The aim is to find, among 13 crystals with the antifluorite structure, a crystal whose lattice parameter a is 6.514 Å within 0.100 Å. We use r2SCAN in VASP and calculate one candidate at a time.

Each candidate's mean atomic mass is available in advance, as listed below.

```
candidate  mean atomic mass (u)
Si2Sn                     58.29
Na2S                      26.01
Ta2In                    158.91
Al2O                      23.32
Mg2Si                     25.56
Si2Ge                     42.93
Li2O                       9.96
Mg2Ge                     40.41
In2Sb                    117.13
Al2Pt                     83.01
Tl2I                     178.55
K2Br                      52.70
Mg2Sn                     55.77
```

For crystals with the antifluorite structure, earlier results suggest that the mean atomic mass and the lattice parameter a tend to rise together. That helps in choosing which candidate to try.

1. Our first choice is K2Br, with a result of 8.146 Å.
2. Too high, so we pick a lower mean atomic mass. For Li2O, with 9.96 u, we get 4.573 Å.
3. Linear estimation from the last two results points to a mean atomic mass of about 33.18 u. Next is Na2S, closest at 26.01 u, giving 6.506 Å.

The search ends with Na2S, which gives 6.506 Å. This took three runs.